For ScVC2 (R-3m), runs with PBE in Quantum ESPRESSO 7.5 were used to locate the biaxial strain in the (10-10) plane that gives a strain normal to the plane of -1.46 % ± 0.10 %. The search is restricted to the computed settings, namely -2.4, -1.2, +1.2 and +2.4 %.

The search begins at -1.2 %, where the result is 0.74 %. As a crystal that is stretched in a plane usually gets thinner across it, and the value obtained so far was too high, the search continued with +2.4 %. The result was -1.45 %. With this result the target of -1.46 % is met within the tolerance, and the search ends.